The aim was to find the biaxial strain in the (100) plane for which the density of TiFePbBiO6 (Imm2) equals 7.843 g/cm³ within 0.009 g/cm³. All runs used r2SCAN in VASP 6.6.1. Calculations are available only at the following settings: -1.5, -1, -0.5 and 0 %.

The search started at 0 % with a result of 7.673 g/cm³. Because stretching a crystal usually lowers its density, a value that is too low indicates on which side the target lies. The next run was therefore made at -0.5 % and yielded 7.732 g/cm³. Drawing a straight line through the two most recent runs gives an estimate of about -1.44 %. The nearest setting available is -1.5 %, which yields 7.848 g/cm³. This lies within the tolerance of the target value, and the search therefore stops here.